### Finding the pressure that gives LiZnAs (half-Heusler) a chosen maximum zone-centre phonon frequency without LO shift

At which pressure does the maximum zone-centre phonon frequency without LO shift of LiZnAs (half-Heusler) come to 354.9 cm⁻¹, within 2.0 cm⁻¹? I used PBEsol calculations in Quantum ESPRESSO 7.5 to find out. Only the settings 0, 1.5, 3, 4.5 and 6 GPa are open to calculation here.

The first run, at 4.5 GPa, gives 364.4 cm⁻¹.

That is too high, and one run does not show which way to go, so I made a second run at 3 GPa. It gives 354.2 cm⁻¹. This is within the tolerance, so I ended the search here.